Consider 13 films with (100) faces. Using PBEsol in GPAW 26.7.0, we calculate the ionisation energy candidate by candidate until one reaches 5.130 eV within 0.100 eV. The table below lists, for each candidate, the mean nearest-neighbour distance obtained in earlier calculations.

```
candidate	crystal structure	film	mean nearest-neighbour distance (Å)
TaBiTe4(100)	Pmn2_1	7.7 Å	2.7069
HfTiO4(100)	P2_1	14.6 Å	1.9603
Si2GeC(100)	Pmn2_1	9.7 Å	2.0006
ZnCl2(100)	Pna2_1	6.4 Å	2.2419
ZrS2(100)	Pca2_1	6.4 Å	2.4142
GaInSe2(100)	Pmn2_1	7.9 Å	2.5416
NaZnP(100)	P4/nmm	12.0 Å	2.5843
CuAgS(100)	Cmcm	5.9 Å	2.2610
Al4GaAs5(100)	I-4	4.5 Å	2.5844
SiGeO4(100)	Pmn2_1	7.0 Å	1.7711
In3SbAs2(100)	I-4m2	8.8 Å	2.6547
NaAlSi(100)	–	8 Å, Al at the surface	2.6890
Zn3TeSeS(100)	Imm2	6.1 Å	2.3792
```

Earlier results for films with (100) faces show that mean nearest-neighbour distance and ionisation energy mostly move in opposite directions, so that a larger mean nearest-neighbour distance tends to go with a smaller value of ionisation energy. We use this to guide the choice among the candidates.

We start with CuAgS(100), for which the calculation gives 5.450 eV.

The value lies above the target, so the next candidate should have a larger mean nearest-neighbour distance. We take Zn3TeSeS(100), with 2.3792 Å, and obtain 5.260 eV.

A straight line through the last two results puts the target at a mean nearest-neighbour distance of about 2.4601 Å. Of the candidates left, ZrS2(100) comes nearest with 2.4142 Å, and it gives 4.261 eV.

Having completed three runs, we can state the outcome of the exercise. The rule of the search, read against the results obtained, requires a mean nearest-neighbour distance between 2.3792 Å and 2.4142 Å if the crystal is to reach 5.130 eV. Since none of the remaining candidates has a mean nearest-neighbour distance in that range, the search stops here without a match, the nearest result being 5.260 eV for Zn3TeSeS(100).